# Finding the pressure that gives NaI (rock salt) the wanted density

For NaI (rock salt), the pressure is varied until the density is 3.81 g/cm³ within 0.02 g/cm³. Each run is a PBEsol calculation in VASP 6.6.1. Possible settings: 0, 0.5, 1, 1.5 and 2 GPa only.

First run at 1.5 GPa gives 4.10 g/cm³. Next run: 1 GPa, chosen because the value is too high and pressure raises the density. It gives 4.01 g/cm³. A linear estimate from the last two runs points to about -0.11 GPa. The closest available setting, 0 GPa, gives 3.81 g/cm³. The search ends with this run, as the result lies within the tolerance.